Minimum direct gap as a selection criterion within crystals of space group R3m

This section describes a search among 11 crystals of space group R3m for a minimum direct gap of 2.250 eV, within a tolerance of 0.060 eV. Each candidate was calculated in turn with LDA as implemented in SIESTA 5.4.2. The crystal structures used here had been relaxed beforehand with PBE+D3(BJ). The table below lists the mean atomic mass of each candidate, which is already known.

```
candidate   mean atomic mass (u)
Bi3SbTe6                   151.4
LiInPI                      69.9
GaInSeS                     73.9
TaNbMo2O11                  42.8
ScBi2SbTe6                 135.0
LiInPBr                     58.2
InBi3Se3S3                 107.5
ZnSnTe2                    109.8
WSeS                        98.3
LiInPCl                     47.0
Ga2TeSe                     86.5
```

Earlier results for crystals of space group R3m show that those with a higher mean atomic mass mostly have a smaller minimum direct gap. We use this to guide the choice of candidates.

1. The search begins with InBi3Se3S3. Its minimum direct gap is 0.407 eV.
2. The value lies below the target. A crystal with a lower mean atomic mass is therefore next: LiInPCl, whose mean atomic mass is 47.0 u. It gives 1.450 eV.
3. Since the result is too low, we moved to a lower mean atomic mass and calculated TaNbMo2O11 (42.8 u), obtaining 2.208 eV.

This crystal therefore meets the requirement, and no further candidates need to be calculated.